Worked exercise: from a list of 10 crystals of three elements, identify one with a maximum zone-centre phonon frequency without LO shift of 655.57 cm⁻¹, give or take 20.00 cm⁻¹. The calculations use MACE-MPA-0 in MACE 0.3.16 and are done one by one.

Each candidate's mean atomic mass is available in advance, and the values are set out below.

| candidate | structure | mean atomic mass (u) |
|---|---|---|
| MnNi5Pt2 | Cmmm | 92 |
| TiAl2W | Cmmm | 71 |
| Mn2Fe2N | Cmmm | 47 |
| TaNbW2 | P2/m | 160 |
| TiAlN2 | Pmmn | 26 |
| SrSiO3 | cubic perovskite | 33 |
| Pt4Si3Ge | R3m | 117 |
| Ga2SeO2 | I4/mmm | 50 |
| YAlN2 | P4/mmm | 36 |
| Co2AgSn | Pmm2 | 86 |

Earlier results for crystals of three elements show that those with a higher mean atomic mass mostly have a lower maximum zone-centre phonon frequency without LO shift. We use this to guide the choice.

For the first candidate, Mn2Fe2N, we obtain a maximum zone-centre phonon frequency without LO shift of 512.95 cm⁻¹. The result is below the target. The next candidate should have a lower mean atomic mass, and SrSiO3, at 33 u, gives 594.17 cm⁻¹. That is too low, so we turn to a crystal with a lower mean atomic mass: TiAlN2, whose mean atomic mass is 26 u. It gives 658.21 cm⁻¹. That matches the target of 655.57 cm⁻¹, so this crystal is the one sought.